In search of the right pressure: the lattice parameter a of Mn3RhN (Pm-3m)

The aim here is to find the pressure at which Mn3RhN (Pm-3m) attains a lattice parameter a of 3.6688 Å, to within 0.0020 Å. The answer comes from calculations with LDA, run in Quantum ESPRESSO. Within this study, a crystal can be computed at 0, 3, 6 and 12 GPa only.

The first run, at 0 GPa, gives 3.6781 Å. It is well established that pressure usually shortens the lattice parameters. As the current result was too high, the setting 6 GPa was the sensible next choice, and it returned 3.6574 Å. On a linear estimate from the last two runs, the target lies near 2.7 GPa. The nearest setting on offer is 3 GPa, with a result of 3.6676 Å. The value is acceptably close to 3.6688 Å, and no further runs are required.

Taken together, the runs described above are set out in the table that follows, in chronological order.

| pressure (GPa) | a (Å) |
|---|---|
| 0 | 3.6781 |
| 6 | 3.6574 |
| 3 | 3.6676 |